Which of 14 crystals that contain boron has a maximum zone-centre phonon frequency without LO shift of 456 cm⁻¹, within 20 cm⁻¹? We calculated the maximum zone-centre phonon frequency without LO shift one candidate at a time with MACE-MPA-0 in MACE.

From earlier calculations, the candidates have the following values of mean nearest-neighbour distance.

```json
[
  {"candidate": "Sc2InBN4 (I-4m2)", "mean nearest-neighbour distance (Å)": 1.873},
  {"candidate": "Pt3Ge3BC (Amm2)", "mean nearest-neighbour distance (Å)": 2.190},
  {"candidate": "AlBAsN (Pmc2_1)", "mean nearest-neighbour distance (Å)": 1.826},
  {"candidate": "Ga2BP3 (P3m1)", "mean nearest-neighbour distance (Å)": 2.180},
  {"candidate": "AlBSb2 (P-4m2)", "mean nearest-neighbour distance (Å)": 2.424},
  {"candidate": "ScIn2BN4 (Cm)", "mean nearest-neighbour distance (Å)": 1.847},
  {"candidate": "InBAsP (R3m)", "mean nearest-neighbour distance (Å)": 2.168},
  {"candidate": "AlIn2BSbAs3 (Cm)", "mean nearest-neighbour distance (Å)": 2.394},
  {"candidate": "Na2ZrAlBO6 (R3m)", "mean nearest-neighbour distance (Å)": 1.792},
  {"candidate": "MnAl2B6 (R-3m)", "mean nearest-neighbour distance (Å)": 1.904},
  {"candidate": "GaBP2 (R3m)", "mean nearest-neighbour distance (Å)": 2.077},
  {"candidate": "InBSb2 (Cm)", "mean nearest-neighbour distance (Å)": 2.321},
  {"candidate": "GaBAsP (R3m)", "mean nearest-neighbour distance (Å)": 2.112},
  {"candidate": "AlInB2N4 (P-4m2)", "mean nearest-neighbour distance (Å)": 1.744}
]
```

For crystals that contain boron, earlier results show a lower maximum zone-centre phonon frequency without LO shift mostly where the mean nearest-neighbour distance is larger, so this trend guides the search.

We started with Ga2BP3, which gives 557 cm⁻¹. The value is above the target, and the next candidate therefore has a larger mean nearest-neighbour distance. For InBSb2, with 2.321 Å, the result is 481 cm⁻¹. A linear estimate from the last two results points to a mean nearest-neighbour distance of about 2.367 Å. Among those left, AlIn2BSbAs3 (2.394 Å) is closest, with a result of 439 cm⁻¹. With this the target of 456 cm⁻¹ is met within the tolerance, and this crystal is the answer.